**Adjusting the pressure to set the mean nearest-neighbour distance of TaS2 (P6_3/mmc)**

For TaS2 (P6_3/mmc), the question is which pressure brings the mean nearest-neighbour distance to 2.473 Å, within 0.001 Å. Runs with optB88-vdW in CP2K settle it. Only a discrete set of settings can be examined here, namely 0, 1.5, 3 and 6 GPa.

The first run, at 6 GPa, gives 2.456 Å.

The value so far is too low. Since pressure usually brings the atoms closer together, the next setting lies on the side that corrects this, and it is 3 GPa. It gives 2.467 Å.

The last two runs, joined by a straight line, point to roughly 1.4 GPa. At 1.5 GPa, the nearest available setting, the result is 2.473 Å.

The target of 2.473 Å is thus met within the tolerance, and the search ends.

All runs discussed so far are collected in the following table, in the order in which they were carried out.

| pressure (GPa) | mean nearest-neighbour distance (Å) |
|---|---|
| 6 | 2.456 |
| 3 | 2.467 |
| 1.5 | 2.473 |